# Worked example: searching crystals of four elements for a given maximum zone-centre phonon frequency without LO shift

Among 14 crystals of four elements, we search for one with a maximum zone-centre phonon frequency without LO shift of 454.8 cm⁻¹ within 20.0 cm⁻¹, calculating each candidate separately with PBE+U in SIESTA. Earlier calculations give the following values of volume per atom for the candidates.

| candidate | volume per atom (Å³) |
|---|---|
| Cs2LiFeF6 (P-3m1) | 18.022 |
| Cs2NaBiF6 (Fm-3m) | 19.788 |
| K2TaVO6 (Fm-3m) | 12.119 |
| CuPb2BrO2 (R-3m) | 23.191 |
| LiCoSeO (R3m) | 12.880 |
| LiTl2FeF6 (P-3m1) | 16.291 |
| SrCaSn2O6 (Imm2) | 13.701 |
| K2TaBiO6 (Fm-3m) | 14.276 |
| K2LiFeF6 (P-3m1) | 14.983 |
| Cs2NaFeF6 (Fm-3m) | 16.973 |
| SrCaHf2O6 (Imm2) | 13.580 |
| Na2LiFeF6 (P-3m1) | 13.054 |
| HfTiPb2O6 (Fm-3m) | 13.589 |
| K2TaSbO6 (Fm-3m) | 13.167 |

For crystals of four elements, a larger volume per atom mostly goes with a lower maximum zone-centre phonon frequency without LO shift, as earlier results show. We use this to choose. To start, we take LiTl2FeF6, which gives 576.6 cm⁻¹. To bring the value down, Cs2NaBiF6 is calculated (volume per atom 19.788 Å³, larger): 451.6 cm⁻¹. Here we have found the crystal in question, and no further run is needed.